### Reaching a target birefringence in AgCl (rock salt) through the strain along [001] under uniaxial stress

The question is at which strain along [001] under uniaxial stress the birefringence of AgCl (rock salt) reaches -0.017, within 0.004. I answered it with PBE calculations in Quantum ESPRESSO. The set of possible settings is fixed: -1.6, -0.8, 0, +0.8 and +1.6 %.

I started at 0 %, which gives 0.000. Too high, and one result says nothing about the direction. The next run, at −1.6 %, gives 0.038.

The straight line through the two most recent points crosses the target at about +0.72 %. Running at +0.8 %, the nearest option, gives -0.018. With this result inside the tolerance, the search is complete after three runs.